## Matching a prescribed density within a set of crystals of two elements

I want to find, among 12 crystals of two elements, one with a density of 4.2 g/cm³, within 0.3 g/cm³. I compute the candidates one after another with PBE in VASP.

The table lists the known mean atomic mass of each candidate.

\begin{tabular}{lrr}
\hline
candidate & structure & mean atomic mass (u) \\
\hline
Si3Sn & P-6m2 & 51 \\
AgI & zinc blende & 117 \\
PbAs2 & P2/m & 119 \\
LiRe2 & P6/mmm & 126 \\
TiTa & P4/nmm & 114 \\
Pd4Pt & P4/mmm & 124 \\
V3S & I-42m & 46 \\
Na3Cl2 & R-3c & 28 \\
TaSi3 & F-43m & 66 \\
CsTl2 & rutile & 181 \\
AlAs2 & Fmmm & 59 \\
Sr2Hf & P6\_3/mmc & 118 \\
\hline
\end{tabular}

Guide for the search: among crystals of two elements, earlier results show that a higher mean atomic mass mostly comes with a higher density.

The first candidate is AgI, which gives 5.4 g/cm³. Since the result exceeds the target, I choose TiTa, with a lower mean atomic mass of 114 u. It yields 10.7 g/cm³. The result for TiTa moved away from the target, against the rule of thumb. The mean atomic mass is clearly not all that counts. I continue the search. Since the result exceeds the target, I choose Na3Cl2, with a lower mean atomic mass of 28 u. It yields 1.6 g/cm³. I estimate with a straight line through the last two results that the target lies at a mean atomic mass of about 53 u. The nearest remaining candidate, Si3Sn (51 u), gives 4.3 g/cm³. This is the crystal sought. The search is complete.